### Setting the work function of HfSnSe2S2 (single layer) through the biaxial strain in its plane

Calculations with PBEsol in GPAW are used to find the biaxial strain in its plane that brings the work function of HfSnSe2S2 (single layer) to 5.97 eV, within 0.01 eV. Calculations are available only at the following settings: -1.6, -0.8, 0 and +0.8 %.

The run at 0 % comes first and gives 6.11 eV. Since the value is too high and its trend unknown, a second run is made at +0.8 %. It yields 6.16 eV. A linear estimate from the last two runs points to about -2.24 %. The closest setting available is -1.6 %, which gives 5.97 eV. This is within the tolerance, which ends the search after three runs.